Which of 10 selenium-doped crystals has a substitution energy of 6.27 eV, within 0.30 eV? We calculated the substitution energy one candidate at a time with r2SCAN in the unnamed code.

For each candidate the change in volume per atom is already known from earlier calculations:

```
candidate,crystal structure,defect,change in volume (%)
Ag3AsS4,Pmn2_1,"Se-doped, cell of 32 atoms",0.3
InTe,I4/mcm,"Se-doped, +1% biaxial strain in the (001) plane, cell of 32 atoms",-0.4
MgTi2O5,Cmcm,"Se-doped, cell of 48 atoms",3.0
InN,wurtzite,"Se-doped, cell of 48 atoms",0.2
ScVO4,I4_1/amd,"Se-doped, cell of 36 atoms",4.3
Ru2PS2Br,P2_1,"Se-doped, cell of 24 atoms",-1.3
HgTe,P3_221,"Se-doped, cell of 24 atoms",-1.0
V5S4,I4/m,"Se-doped, cell of 27 atoms",1.1
Ag2GeS3,Cmc2_1,"Se-doped, cell of 48 atoms",0.5
CN,Pnnm,"Se-doped, cell of 64 atoms",3.5
```

Among selenium-doped crystals, a larger change in volume per atom has mostly gone with a higher substitution energy in earlier results, and this guides which candidate to try.

We started with Se-doped Ag2GeS3, which gives 0.21 eV. The result is under the target, so the next choice was Se-doped CN, with its larger change in volume per atom of 3.5 %. It gives 9.21 eV. A straight line through the last two results puts the target at a change in volume per atom of about 2.5 %. Of the remaining candidates, Se-doped MgTi2O5 (3.0 %) comes nearest, and it gives 6.14 eV. With this the target of 6.27 eV is met within the tolerance, and this crystal is the answer.